Pressure as a control on the lattice parameter a of RbN3 (P4/mmm)

Our target is a lattice parameter a of 3.26 Å for RbN3 (P4/mmm), within 0.02 Å. We vary the pressure and calculate each setting with r2SCAN in GPAW. Runs are available at 0, 4, 8 and 12 GPa and at no other setting, so the answer must be one of these.

We begin at 0 GPa, which gives 3.74 Å. The value so far is too high. Since pressure usually shortens the lattice parameters, we move to 8 GPa, which gives 3.37 Å. We fit a straight line to the last two runs and read off about 10.4 GPa. The run at 12 GPa, nearest to that, gives 3.27 Å. That value lies close enough to the target, 3.26 Å, and we stop after three runs.